The aim was to find which of 10 crystals of three elements had a maximum atomic spin moment of 3.00 μB, within 0.20 μB. The maximum atomic spin moment was calculated with PBE+U in VASP, one candidate at a time.

The following table gives the volume per atom of the candidates, as found in earlier calculations.

```
candidate  structure  volume per atom (Å³)
Eu5Mn2Si6       R-3m                  25.2
Eu2AgGe3        Fddd                  25.2
Gd2CO5          Cmcm                  13.0
GeFe2O4     I4_1/amd                  11.1
Mn2Tl2O5      Cmc2_1                  13.3
Li5V2O6           Cc                   9.4
Eu2Ge5N8      Pmn2_1                  14.3
Sr4GdGa9        R-3m                  23.9
Ca3Cr2O6      I4/mmm                  12.8
Gd2Si2Sn      P4/mbm                  22.8
```

For crystals of three elements, earlier results showed that the maximum atomic spin moment was mostly larger where the volume per atom was larger. The search made use of this.

Calculation began with Eu5Mn2Si6, whose maximum atomic spin moment came out at 6.87 μB. Since the value was above the target, the search moved to a smaller volume per atom with Ca3Cr2O6, at 12.8 Å³, which gave 2.87 μB. This was the crystal that had been looked for, and the search ended.